# Pressure as a handle on the volume per atom of ZrCl4 (P2/c)

What we want is the pressure at which ZrCl4 (P2/c) has a volume per atom of 24.8 Å³, give or take 0.3 Å³. To find it, we run MACE-MPA-0+D3(BJ) calculations in MACE. The runs available to us cover 0, 1.5, 3 and 6 GPa, and nothing in between.

We start at 0 GPa and get 28.4 Å³. Here is the reasoning. The value is too high, and pressure lowers the volume per atom. Following that, we pick 1.5 GPa and get 26.2 Å³. From a linear estimate based on the last two runs, the target should be near 2.5 GPa, so the next run is at 3 GPa, the nearest available, giving 24.8 Å³. Here the result is inside the tolerance, and the search is done after three runs.

Now lining up the runs in the order they were made gives the following table.

```
pressure (GPa)  volume per atom (Å³)
0                               28.4
1.5                             26.2
3                               24.8
```